We're searching for the biaxial strain in the (010) plane that gives NaLaZr2O6 (Pmma) a volume per atom of 14.20 Å³, plus or minus 0.03 Å³, by running PBE in Quantum ESPRESSO at several settings. Runs exist for 0, +1.2, +2.4 and +3.6 %. Those are the only settings we can pick from.

The first run, at 0 %, gives 13.74 Å³. The current value is too low. It is known that stretching a crystal usually gives it more volume. Following that, the next setting is +2.4 %, with a result of 14.19 Å³. That meets the target of 14.20 Å³ within the tolerance. The search took two runs in total.